This section determines the biaxial strain in the (100) plane required for GaAlP2 (P-4m2) to reach a volume per atom of 20.186 Å³ within 0.030 Å³. All runs were performed in UPET 0.3.1 at the PET-OMat-S level. Calculations are available only at -2.4, -1.6, -0.8 and 0 %.

An initial calculation at 0 % resulted in 20.879 Å³. As the result is too high and stretching a crystal usually gives it more volume, the search was moved accordingly. With −0.8 %, 20.639 Å³ was obtained. A linear estimate from the last two results places the target near −2.31 %. The closest available setting is −2.4 %, which gave 20.184 Å³. This lies within the tolerance, and the search was completed.

The following table collects every run described in this section, ordered as they were made.

```
strain (%),volume per atom (Å³)
0,20.879
-0.8,20.639
-2.4,20.184
```